The aim is to find the pressure for which Si4Ge2SnC3 (R3m) has a mean nearest-neighbour distance of 2.016 Å, to within 0.001 Å. Calculations with GFN1-xTB, carried out in tblite, serve this purpose. The set of permitted settings comprises 0, 1.5, 3 and 4.5 GPa and nothing beyond these.

A first calculation is carried out at 1.5 GPa and returns 2.027 Å. The result so far is too high. The relation that pressure usually brings the atoms closer together determines the side on which the search continues, and the calculation at 3 GPa yields 2.021 Å.

According to a linear estimate from the last two runs, the target lies at about 4.2 GPa. The calculation is carried out at 4.5 GPa, the nearest available setting, and produces 2.016 Å. The result is therefore close enough to the target of 2.016 Å, and the search ends after three runs.